### Looking among crystals that contain aluminium for a given elastic constant C11

The target is an elastic constant C11 of 130.41 GPa, within 7.00 GPa, and the candidates are 11 crystals that contain aluminium. Calculations with PET-OMAD-S in UPET are run for one of them at a time.

The following table lists the formation energy for each candidate, taken from earlier calculations.

| candidate | formation energy (eV/atom) |
|---|---|
| KNaAl2Te4 (I422) | −0.6974 |
| Al3In3As5P (P3m1) | −0.3014 |
| Sc2AlBN4 (P4/mmm) | −0.8343 |
| YAlN2 (R3m) | −1.2672 |
| CaLiAlAg (F-43m) | −0.1626 |
| AlGa4P5 (I-4) | −0.4339 |
| Al3Sb2P (P3m1) | −0.2018 |
| AlGaBiAs (R3m) | −0.0495 |
| ScAl2In3N6 (P3m1) | −0.7038 |
| Al3InP4 (I-42m) | −0.4740 |
| Al2InAs3 (P3m1) | −0.3332 |

For crystals that contain aluminium, earlier results suggest that where the formation energy is higher, the elastic constant C11 is mostly lower. That points us toward the next candidate.

1. The first candidate is Al3In3As5P, and its elastic constant C11 comes out as 105.55 GPa.
2. We are below the target, so we move to a lower formation energy and take AlGa4P5 (−0.4339 eV/atom). The result is 129.01 GPa.

With this crystal the target of 130.41 GPa is met, and the search ends after two runs.